Goal: a band gap of 6.618 eV (within 0.009 eV) for SF6 (Im-3m), reached by changing the pressure. Calculations were done with LDA (VWN) in FLEUR MaX-R8.1. The crystal structures had been relaxed with HSE06+D3 before these calculations. Runs were only possible at 0, 2, 4, 6 and 8 GPa.

At 0 GPa, the first calculation gave 6.591 eV.
After the first run at the end of the range gave too low a value, the only settings left were on one side of it. We ran 2 GPa next. The result was 6.614 eV.
It lay within the tolerance, and the search stopped there.